Exercise: screening crystals that contain zinc by minimum direct gap

We look for a crystal with a minimum direct gap of 1.856 eV, give or take 0.100 eV, among 11 crystals that contain zinc. The calculations use r2SCAN in VASP 6.6.1 and are done for one candidate at a time.

Before the search, we gather the volume per atom of each candidate from earlier calculations into a table.

| candidate | structure | volume per atom (Å³) |
|---|---|---|
| Y2ZnP2Br2 | R3m | 27.6 |
| CaZnO2 | Cmmm | 15.2 |
| RbZn4As3 | P4/mmm | 22.4 |
| Mg3Zn2Hg3S8 | C2/m | 20.7 |
| Zn4HgTe5 | I-4 | 29.8 |
| ZnBeSi2As4 | I-42m | 20.1 |
| KLiZnTe2 | I-4m2 | 28.7 |
| ZnInSbTe | R3m | 32.1 |
| MgHfZnSnO6 | R3 | 11.3 |
| ZnSi2SnO6 | C2/c | 13.3 |
| Sr2ZnAs2 | I4/mmm | 32.0 |

Earlier calculations on crystals that contain zinc show that the minimum direct gap mostly decreases as the volume per atom increases. This rule, which we apply only to crystals that contain zinc, guides the choice. Starting with Zn4HgTe5, we find a minimum direct gap of 1.263 eV. The value falls short, which points to a crystal with a smaller volume per atom. For Y2ZnP2Br2 (volume per atom 27.6 Å³) the calculation yields 0.549 eV. The result for Y2ZnP2Br2 moved away from the target, against the rule of thumb. So the volume per atom is not all that counts, and we continue. We are below the target, so we move to Mg3Zn2Hg3S8, with a smaller volume per atom of 20.7 Å³. Its result is 1.891 eV. This is the crystal we were looking for, so the search ends after three runs.